### Which of the crystals that contain caesium has the width of the top valence band we are after?

In this exercise, we search 12 crystals that contain caesium for one with a width of the top valence band of 2.51 eV, to within 0.09 eV. Each candidate is calculated separately with PBEsol in the unnamed plane-wave code. The table below lists the mean atomic mass of each candidate, which is already known.

```
candidate          structure  mean atomic mass (u)
CsPbF3      cubic perovskite                 79.42
Cs2MnCl6               Fm-3m                 59.27
CsSnI3      cubic perovskite                126.46
Cs2GeF6                Fm-3m                 50.27
CsNbP2O8                C2/m                 34.65
Cs2NaInH6              Fm-3m                 40.97
Cs2AgBiBr6             Fm-3m                106.21
CsPbCl3     cubic perovskite                 89.29
CsPbBr3     cubic perovskite                115.96
CsBr             zinc blende                106.41
CsBH4                  F-43m                 24.63
CsBr               CsCl type                106.41
```

For crystals that contain caesium, a higher mean atomic mass mostly goes with a larger width of the top valence band, according to earlier results. This helps us decide which candidate to try.

Starting with Cs2GeF6, we get a width of the top valence band of 0.03 eV.

The value is too low, so we choose CsSnI3, which has a higher mean atomic mass of 126.46 u. The calculation gives 2.44 eV.

That is close enough to the target of 2.51 eV, so the search ends with this crystal after two runs.